This entry seeks the share of Ge replaced by Zr at which SiGeO4 (P2) has a mean nearest-neighbour distance of 1.709 Å. A deviation of 0.003 Å is accepted. The runs use r2SCAN in the unnamed code. The permitted settings are 0, 33.3, 66.7 and 100 %. Runs at other settings are not possible.

The search starts at 33.3 %. The value there is 1.662 Å. The value is too low. One run gives no direction. The second run, at 66.7 %, yields 1.678 Å. The last step fell short. Going on to 100 % gives 1.709 Å. This lies within the tolerance, and the search ends.

The runs are summarized below. The rows follow the sequence of calculations.

| share replaced (%) | mean nearest-neighbour distance (Å) |
|---|---|
| 33.3 | 1.662 |
| 66.7 | 1.678 |
| 100 | 1.709 |